The runs below seek the pressure at which Nb2VN3 (Immm) has a lattice parameter a of 3.057 Å, within 0.001 Å. All of them were carried out with PET-OMat-S in UPET. Because runs are possible only at 0, 1.5, 3 and 4.5 GPa, any setting outside this list lies beyond what the data set can address.

A first calculation at 0 GPa returns 3.074 Å. The value so far was too high, and since pressure usually shortens the lattice parameters, the search moved to 1.5 GPa, which gave 3.068 Å. According to a linear estimate based on the last two runs, the target is reached at about 4.3 GPa. The nearest available setting is 4.5 GPa, where the result is 3.057 Å. This meets the target of 3.057 Å within the tolerance, and the search stopped after three runs in total.